Which of 11 crystals that contain sulfur has a density of 7.00 g/cm³, within 0.10 g/cm³? We calculate the density with Stillinger-Weber in LAMMPS 22 Jul 2025, one candidate at a time.

The table below lists the mean atomic mass of each candidate, which is already known:

```
candidate       structure  mean atomic mass (u)
Hg5Se2S3               Cm                   126
Hg5Se2S3            I-4m2                   126
Zn3Hg3Te5S           P3m1                   122
Zn2TeS             P6_3mc                    73
ZnHg3S4                Cm                    99
Cd4Se3S                Pm                    90
Cd3Te2S              P3m1                   104
Zn3Cd3Te2Se2S2         Pc                    84
ZnCd5Se3S3           P3m1                    80
Cd4HgSe4S             R3m                   100
ZnCd2SeS2            Imm2                    72
```

The choice follows a trend from earlier results for crystals that contain sulfur: those with a higher mean atomic mass mostly have a higher density.

The first candidate, Zn3Cd3Te2Se2S2, gives 5.37 g/cm³. The result lies below the target. We therefore turn to Zn3Hg3Te5S, whose mean atomic mass of 122 u is higher, and obtain 6.97 g/cm³. This crystal is therefore the one the search looks for.